We want to find the pressure at which TiCoCu2 (P4mm) has a change in volume per atom of -0.89 %, to within 0.10 %. The calculations are done with PET-OMAD-S in UPET 0.3.1. Keep in mind that calculations are possible at 1.5, 3, 4.5 and 6 GPa and at no other settings.

Run 1 is made at 3 GPa. Result: -1.74 %. This is too low, and one point alone does not tell us which way to move. The second run, at 4.5 GPa, gives -2.55 %. The last two runs, joined by a straight line, point to roughly 1.4 GPa. At 1.5 GPa, the nearest setting available, the result is -0.89 %. With this, the target of -0.89 % is met within the tolerance, and the search stops.

The table below lists every run described above, in the order in which it was made.

| pressure (GPa) | change in volume (%) |
|---|---|
| 3 | -1.74 |
| 4.5 | -2.55 |
| 1.5 | -0.89 |